The transverse speed of sound of crystals of space group P-43m: locating a target value

Which crystal has a transverse speed of sound of 1.66 km/s, within 0.10 km/s? There are 16 crystals of space group P-43m to choose from. We calculate the transverse speed of sound for one at a time, with PBEsol in Quantum ESPRESSO. From earlier calculations, each candidate has a known volume per atom. The table gives them.

| candidate | volume per atom (Å³) |
|---|---|
| Cu4BrCl3 | 19.3 |
| ZnBe3Se4 | 18.2 |
| NbCu3Se4 | 21.6 |
| GaIn3As4 | 26.8 |
| Mg3HgTe4 | 33.7 |
| CaZn3O4 | 12.9 |
| Nb4Fe4SbAs3 | 15.5 |
| AlIn3As4 | 26.7 |
| Al4Sb3P | 26.7 |
| B4P3N | 10.0 |
| Be4Te3S | 19.9 |
| V4Co4Si3Ge | 13.0 |
| NbAg3S4 | 26.1 |
| Cd4TeSe3 | 29.7 |
| Cd4SeS3 | 25.6 |
| Sc4Ni3PdSb4 | 18.9 |

To choose, we look at earlier results for crystals of space group P-43m. There, a lower transverse speed of sound mostly goes with a larger volume per atom.

1. The search begins with AlIn3As4, which gives 2.37 km/s.
2. We are too high. A crystal with a larger volume per atom should help. Cd4TeSe3 has 29.7 Å³ and gives 1.61 km/s.

The search ends here, since this crystal is the one we looked for.